Among 13 crystals of two elements, the aim is to find one with a transverse speed of sound of 1.7 km/s, within 0.1 km/s, by calculating the transverse speed of sound with HISS in the unnamed code for one candidate after another.

The following table gives the known mean atomic mass of each candidate.

```
candidate,mean atomic mass (u)
In2Pd (antifluorite),112.0
Zn2Si (antifluorite),52.9
ScCu (CsCl type),54.3
TaNb (R-3m),136.9
Cd2Si (antifluorite),84.3
NbAu3 (P4/mmm),171.0
NiGe2 (fluorite),68.0
TaPd (R-3m),143.7
AlAg (WC type),67.4
NiSi2 (fluorite),38.3
In2Rh (antifluorite),110.8
Lu2C (R-3m),120.7
Na3P (ReO3 type),25.0
```

The choice is guided by earlier results for crystals of two elements: in these, a higher mean atomic mass mostly comes with a lower transverse speed of sound.

First comes In2Rh, with a transverse speed of sound of 1.9 km/s.

With the result above the target, Lu2C is chosen for its higher mean atomic mass of 120.7 u. It gives 2.4 km/s.

Against expectation, Lu2C led away from the target, so factors besides the mean atomic mass matter. The search continues nonetheless. Next, because the value is too high, comes NbAu3, whose mean atomic mass of 171.0 u is higher. Its result is 1.7 km/s.

Since this is within the tolerance of the target value, this crystal is the one that was looked for, found after three runs.